Which share of O replaced by N gives HfO2 (rutile) a distance to the site's neighbours of 2.1429 Å, within 0.0040 Å? Runs with PBEsol in the unnamed plane-wave code are carried out until this is settled. Runs are available at 0, 6.25, 12.5 and 25 % and at no other settings.

The run at 6.25 % serves as a starting point and gives 2.1332 Å. This is too low. Since a single run does not show in which direction to proceed, a second run is made at 12.5 %. It gives 2.1448 Å. This result lies within the tolerance of the target, and the search ends here.